This entry searches 12 films that contain sulfur for one with a minimum direct gap of 2.28 eV, within 0.07 eV. Each candidate is calculated in turn with PBE in the unnamed plane-wave code.

The table below lists the mean nearest-neighbour distance of each candidate, taken from earlier calculations.

```json
[
  {"candidate": "Zn3CdS4(11-20)", "crystal structure": "P3m1", "film": "3.9 Å", "mean nearest-neighbour distance (Å)": 2.2910},
  {"candidate": "Pb7SeS6(110)", "crystal structure": "C2/m", "film": "8.3 Å", "mean nearest-neighbour distance (Å)": 2.7355},
  {"candidate": "Na2Nb2SO5(10-11)", "crystal structure": "–", "film": "9 Å, S at the surface", "mean nearest-neighbour distance (Å)": 2.0265},
  {"candidate": "PbS(001)", "crystal structure": "rock salt", "film": "18.1 Å", "mean nearest-neighbour distance (Å)": 2.7881},
  {"candidate": "Ge2SnTe2S(010)", "crystal structure": "Cm", "film": "6.3 Å", "mean nearest-neighbour distance (Å)": 2.6300},
  {"candidate": "Mg2Zn8Te5S5(11-20)", "crystal structure": "–", "film": "8 Å, Te at the surface", "mean nearest-neighbour distance (Å)": 2.3986},
  {"candidate": "Cd2Hg2SeS3(11-20)", "crystal structure": "P3m1", "film": "8.5 Å", "mean nearest-neighbour distance (Å)": 2.5286},
  {"candidate": "Pb2SeS(110)", "crystal structure": "P4mm", "film": "15.3 Å", "mean nearest-neighbour distance (Å)": 2.8517},
  {"candidate": "SnSeS(110)", "crystal structure": "Imma", "film": "10.8 Å", "mean nearest-neighbour distance (Å)": 2.5958},
  {"candidate": "LiCuS(11-20)", "crystal structure": "P6_3/mmc", "film": "3.9 Å", "mean nearest-neighbour distance (Å)": 2.2017},
  {"candidate": "In2Te2S(010)", "crystal structure": "Cm", "film": "6.4 Å", "mean nearest-neighbour distance (Å)": 2.5879},
  {"candidate": "LaAgSO(100)", "crystal structure": "P4/nmm", "film": "12.3 Å", "mean nearest-neighbour distance (Å)": 2.4468}
]
```

The choice here is guided by earlier results for films that contain sulfur, where a larger mean nearest-neighbour distance has mostly come with a smaller minimum direct gap. A first calculation for Na2Nb2SO5(10-11) yields a minimum direct gap of 2.89 eV. That is too high, so the next candidate has a larger mean nearest-neighbour distance: LiCuS(11-20), with 2.2017 Å. It gives 2.37 eV. A straight line through the last two results puts the target at a mean nearest-neighbour distance of about 2.2320 Å. Of the candidates left, Zn3CdS4(11-20) comes nearest, at 2.2910 Å, and gives 2.68 eV. Zn3CdS4(11-20) breaks the rule of thumb, moving away from the target. So the mean nearest-neighbour distance is only a rough guide, and the search goes on from here. Since the result is above the target, a crystal with a larger mean nearest-neighbour distance comes next. Mg2Zn8Te5S5(11-20), at 2.3986 Å, gives 2.28 eV. This crystal is within the tolerance, and the search is complete.